Finding the biaxial strain in the (001) plane at which MgAgP (Pnma) reaches a wanted volume per atom

Using VASP with PBE, we search for the biaxial strain in the (001) plane at which the volume per atom of MgAgP (Pnma) equals 18.013 Å³, allowing 0.040 Å³. Runs can be performed at -1.5, 0, +1.5 and +3 %, but not at any intermediate setting.

We start at -1.5 %, which gives 17.472 Å³. So far the value is too low. We know that stretching a crystal usually gives it more volume, so the search continues with +1.5 % and obtains 18.000 Å³. This is within the tolerance, so the search ends here after two runs.